Volume per atom of ReMoO6 (P4/mmm) as a function of biaxial strain in the (001) plane

Target: a volume per atom of 12.913 Å³ (within 0.050 Å³) for ReMoO6 (P4/mmm). The biaxial strain in the (001) plane is varied and each setting is calculated with PET-MAD-S 1.6 in UPET 0.3.1. Calculations are available only at -2, -1, 0, +1 and +2 %.

Starting at 0 %, the run gives 13.366 Å³. So far the value is too high. It is known that stretching a crystal usually gives it more volume. Accordingly -1 % is tried next and yields 13.127 Å³. The last two results, joined by a straight line, point to about -1.9 %. At -2 %, the nearest setting, the result is 12.888 Å³. With this run the target of 12.913 Å³ is reached within the tolerance, after three runs in all.